Sb (bcc): finding the volume per atom that gives the wanted pressure

Here we look for a volume per atom that brings the pressure of Sb (bcc) to −0.1 GPa. The tolerance is 0.6 GPa. The runs use revPBE in VASP 6.6.1. Keep the available settings in mind. They are 24.37, 26.583, 27.948 and 28.799 Å³, and nothing in between.

At 24.37 Å³, the first run gives 9.2 GPa. The last value was too high. Since a smaller volume means a higher pressure, the right move is toward 27.948 Å³. The result there is −0.2 GPa. This is close enough to the target of −0.1 GPa, and we stop after two runs.